For BN (rock salt), the band gap depends on the isotropic strain. This search finds the isotropic strain that gives a band gap of 2.50 eV, within 0.10 eV. The calculations are done with PBEsol in the unnamed plane-wave code. Calculations are restricted to the settings -5.11, -3.04, 0, +2.47 and +5.74 %.

A first calculation is made at 0 %. It returns 1.29 eV. This value is too low. A single run does not show which direction raises it. A second run is therefore made at +5.74 %. It gives 0.13 eV. A linear estimate from the last two runs puts the target near −6.0 %. The closest setting that can be used is −5.11 %. It gives 2.56 eV. The result matches the target of 2.50 eV within the tolerance. No further runs are needed.